# Screening crystals of space group C2/m by net spin moment per atom

Out of 16 crystals of space group C2/m, we look for one with a net spin moment per atom of 0.284 μB, within 0.050 μB, and compute the net spin moment per atom one candidate at a time with PBEsol in VASP.

From earlier calculations we already have the mean nearest-neighbour distance of each candidate, and we put them in a table.

```
candidate,mean nearest-neighbour distance (Å)
MgVO2,2.061
CsCrCl3,2.614
HfTi2TaO8,1.991
Ta5CrC6,2.176
Sr2RuSnO6,2.093
AlFeBi2O6,1.967
Cr2CuS4,2.292
Li3Co2NiO6,1.932
FeNiB8,1.753
Ba4Co2P3Cl3,2.649
Ta4Co7Ni,2.474
FeCo,2.398
Ta3V2CrC6,2.118
Mn2Cu3,2.535
CoNi6,2.439
Nb2Co7,2.365
```

If we look at earlier results for crystals of space group C2/m, a larger mean nearest-neighbour distance mostly comes with a larger net spin moment per atom. We choose the next candidate with that in mind. We start with MgVO2, and its net spin moment per atom comes out at 0.000 μB. Since we're below the target, we try Ta5CrC6, with its larger mean nearest-neighbour distance of 2.176 Å. It gives 0.151 μB. A straight line through the last two results puts the target at a mean nearest-neighbour distance of about 2.277 Å. Of the crystals left, Cr2CuS4 comes nearest, at 2.292 Å, and gives 0.286 μB. Here we find it: this is the crystal we are after.